### Crystals that contain molybdenum: matching a target formation energy

The task is to find which of 13 crystals that contain molybdenum has a formation energy of -2.1056 eV/atom, within 0.0400 eV/atom. The formation energy is calculated for one candidate at a time, with rev-vdW-DF2 in VASP.

The table below shows the mean nearest-neighbour distance for each candidate. These values come from earlier calculations.

```
candidate	structure	mean nearest-neighbour distance (Å)
NbMoSn2Se3S5	Cm	2.498
MoSnS4	P-3m1	2.503
W2MoSe2S4	Cm	2.439
ZrMoTe2S2	P-6m2	2.700
Mo2GeSnTe6	R3	2.765
MoSbI	P-6m2	2.792
WMoS6	Amm2	2.258
MoO3	Pnma	1.770
WMoTe4	P3m1	2.734
PtMoSe4	P-3m1	2.546
Mo2Te3Se	P2_1/m	2.681
TaMo3Se8	Imm2	2.552
ZrMoTe3Se	P3m1	2.752
```

Among crystals that contain molybdenum, a larger mean nearest-neighbour distance mostly goes with a higher formation energy. Earlier results show this. The choice of candidate follows from it.

The search starts with NbMoSn2Se3S5. The result is -0.5768 eV/atom. That is too high. The next candidate has a smaller mean nearest-neighbour distance. It is MoO3, with a mean nearest-neighbour distance of 1.770 Å. It gives -2.0823 eV/atom. Result for MoO3: -2.0823 eV/atom. It meets the target. The search needed two runs.